Selecting from lanthanum-doped crystals by change in volume per atom

The task: find which of 11 lanthanum-doped crystals reaches a change in volume per atom of 4.18 %, within 0.20 %, calculating one candidate at a time with PET-OMAD-S in UPET 0.3.1. Earlier calculations give the distance to the site's neighbours of each candidate:

| candidate | crystal structure | defect | mean distance to neighbours (Å) |
|---|---|---|---|
| MgZn3O4 | Amm2 | La-doped, cell of 32 atoms | 2.304 |
| CaCu2O3 | Pmmn | La-doped, cell of 48 atoms | 2.480 |
| BaSrSi4 | P2/m | La-doped, cell of 24 atoms | 3.122 |
| BaB6 | Pm-3m | La-doped, cell of 28 atoms | 3.100 |
| ZrHf2TiO8 | I-42m | La-doped, cell of 48 atoms | 2.432 |
| Ca3As2P | P-62m | La-doped, cell of 36 atoms | 2.983 |
| Lu8Te | P-62m | La-doped, cell of 27 atoms | 3.478 |
| Y4As2S3 | P-6m2 | La-doped, cell of 27 atoms | 2.735 |
| Sr5Ca3 | I4/mmm | La-doped, cell of 32 atoms | 4.024 |
| Ba3N | P6_3/mcm | La-doped, cell of 24 atoms | 2.317 |
| YSi2 | I4_1/amd | La-doped, cell of 30 atoms | 3.094 |

Earlier results for lanthanum-doped crystals show that those with a larger distance to the site's neighbours mostly have lower values of change in volume per atom. This guides the choice.

Calculated first, La-doped Ba3N gives -2.19 %. That is too low, so a crystal with a smaller distance to the site's neighbours comes next: La-doped MgZn3O4, with 2.304 Å. It gives 4.27 %. The search therefore ends here with the crystal sought.